We need the pressure that brings the minimum direct gap of ZnSnO2 (Pm) to 0.351 eV, within 0.007 eV. Runs are made with LDA in SIESTA 5.4.2. All geometries come from a prior relaxation with rev-vdW-DF2. The run grid is fixed at 0, 0.5, 1, 1.5 and 2 GPa. Points between these settings cannot be run.

Start at 0 GPa. Result: 0.591 eV.

The first run used a setting at the end of the range. Its result was too high. Only settings on one side remain. The next run uses 1 GPa. It gives 0.408 eV.

By a straight line through the last two results, the target lies at about 1.31 GPa. Closest setting: 1.5 GPa. It gives 0.363 eV.

Right direction, too small a step. We go on to 2 GPa. Result: 0.329 eV.

No available setting hits the target. 0.351 eV lies between the results of the adjacent settings 1.5 GPa and 2 GPa, and both are outside the tolerance. The nearer one is 1.5 GPa, at 0.363 eV. A linear estimate places the target at about 1.68 GPa.